To find the biaxial strain in the (0001) plane at which GaS (P-6m2) has a minimum direct gap of 2.97 eV (within 0.08 eV), calculations were run with G0W0@PBE using VASP. The geometries were not relaxed with the method used for the values here, but with PBE+D3(BJ). Calculations exist at -1.5, 0, +1.5 and +3 %. Settings in between were not run.

A first run is made at +3 %. It gives 1.89 eV. The first run used a setting at one end of the available range, and its value came out too low. Only settings on one side of it remain, so the next run uses 0 %. It gives 2.72 eV. Following a straight line through the two most recent runs, the target would be met at roughly −0.9 %. At −1.5 %, the nearest setting, the result is 3.11 eV. The search stops here without a setting that fits. The neighbouring settings −1.5 % and 0 % give results on both sides of 2.97 eV, but both are outside the tolerance. The closer of the two is −1.5 %, with 3.11 eV. A straight line between them suggests about −1.0 % as the point where the target would be met.